At which pressure does Al4Ga4AsN7 (Pm) have a density of 4.797 g/cm³? A deviation of up to 0.007 g/cm³ is accepted. The search uses PBE calculations run in VASP. The set of accessible settings is limited to 0, 1.5, 3 and 4.5 GPa.

Run 1: 1.5 GPa. Result: 4.705 g/cm³.

The current value is too low. It is known that pressure raises the density. The next setting is chosen on that basis. The run uses 3 GPa. It gives 4.750 g/cm³.

A straight line through the last two runs reaches the target at about 4.6 GPa. The nearest available setting is 4.5 GPa. It gives 4.794 g/cm³.

The tolerance is met. The search concludes with three runs in total.